I wanted to know at which share of Si replaced by Ge the density of VCo2Si2 (I4/mmm) reaches 7.3 g/cm³, within 0.1 g/cm³. I answered this with calculations using PET-OMat-S in UPET 0.3.1. My runs can be set up at 0, 25, 50, 75 and 100 % and nowhere else.

The first run, at 0 %, gives 6.0 g/cm³. The first run was at an extreme setting and gave a value that was too low. Only settings on one side of it remain, so I continued with 25 %, which gives 6.4 g/cm³.

Drawing a straight line through the last two points puts the target at about 81 %. At 75 %, the closest available setting, the result is 7.2 g/cm³. With this result the search is finished, after three runs in total.